Search over share of Sr replaced by Ba for a given mean nearest-neighbour distance in Sr2ZrO4 (I4/mmm)

Calculations with PBEsol in VASP 6.6.1 serve to determine the share of Sr replaced by Ba at which Sr2ZrO4 (I4/mmm) reaches a mean nearest-neighbour distance of 2.237 Å, within 0.004 Å. Calculations can be carried out only at the following settings: 0, 25, 50, 75 and 100 %.

The search starts at 0 %, which gives 2.160 Å.

With the first run at the end of the available range and its result too low, all remaining candidates lie on one side. 50 % is tried next and gives 2.199 Å.

Using a straight line through the last two runs, the estimate is about 99 %. The nearest setting, 100 %, yields 2.238 Å.

Here the result falls within the tolerance, which concludes the search.